# Setting the density of RbAuC2N2 (R-3) by adjusting the share of Au replaced by Ag

At what share of Au replaced by Ag does RbAuC2N2 (R-3) reach a density of 3.4 g/cm³, to within 0.1 g/cm³? Calculations with PBE in VASP answer this. The set of possible runs is fixed: 0, 33.3, 66.7 and 100 %.

The first run, at 66.7 %, gives 2.8 g/cm³. Too low, then, and with one run there is no telling which direction helps. A run at 0 % follows and yields 3.4 g/cm³. That is within the tolerance, and the search is complete.